**Strain along [100] under uniaxial stress and the volume per atom of Ga2TeS2 (I4_1md)**

Calculations with PBEsol in the unnamed code show at which strain along [100] under uniaxial stress the volume per atom of Ga2TeS2 (I4_1md) comes to 24.958 Å³, within 0.050 Å³. The available settings are -3, -1.5, 0, +1.5 and +3 %. No others can be used.

A first run at 0 % gives 25.211 Å³.
The value so far is too high. It is known that stretching a crystal usually gives it more volume. The next run therefore used -3 % and gave 24.754 Å³.
By a linear estimate from the last two runs, the target lies near -1.7 %. The closest setting is -1.5 %. Its result is 24.979 Å³.
This is close enough to the target of 24.958 Å³. The search stops here.